Effective electron mass of AlCuO2 (Pna2_1) as a function of biaxial strain in the (010) plane

Runs with WC in SIESTA are used to find the biaxial strain in the (010) plane at which AlCuO2 (Pna2_1) reaches an effective electron mass of 0.59 mₑ. A deviation of up to 0.01 mₑ is accepted. The geometries used here were relaxed with PBEsol first. The runs are limited to 0, +1, +2 and +3 %.

A run at +3 % comes first. It gives 0.64 mₑ.

The first run at an extreme setting gave a value that was too high. This leaves settings on one side only. We therefore try +1 %. The result is 0.59 mₑ. This is close enough to the target of 0.59 mₑ. The search is complete.